Among 11 crystals that contain lanthanum, the aim is to find one with a mean nearest-neighbour distance of 2.01 Å, within 0.05 Å, calculating one candidate at a time with r2SCAN+rVV10 in VASP 6.6.1.

For all candidates, the known mean atomic mass is given in the following table.

| candidate | structure | mean atomic mass (u) |
|---|---|---|
| LaLuS2 | P4/mmm | 94.5 |
| LaAgO3 | cubic perovskite | 59.0 |
| LaAs | rock salt | 106.9 |
| LaLuO3 | P6_3/mmc | 72.4 |
| LaAgO3 | P6_3cm | 59.0 |
| LaTiO3 | cubic perovskite | 47.0 |
| LaSe | rock salt | 108.9 |
| LaPd3 | Cu3Au type | 114.5 |
| LaNbSiGeO8 | I-4m2 | 38.4 |
| LaB6 | Pm-3m | 29.1 |
| LaNbSi2O8 | I-4m2 | 34.7 |

For crystals that contain lanthanum, earlier results indicate that a higher mean atomic mass usually comes with a larger mean nearest-neighbour distance. The search uses this as a guide.

Starting with LaAgO3 (cubic perovskite), the calculation gives 2.19 Å. Next comes LaTiO3, chosen for its lower mean atomic mass of 47.0 u because the last result was too high, and it yields 2.13 Å. With the value too high, LaNbSiGeO8 follows, having a lower mean atomic mass of 38.4 u. It gives 1.79 Å. Taken together, the three runs narrow the expected mean atomic mass of the wanted crystal to the range between 38.4 u and 47.0 u, with 2.01 Å as the aim. None of the candidates not yet tried lies in that range, so the search stops here. The closest value obtained was 2.13 Å, for LaTiO3.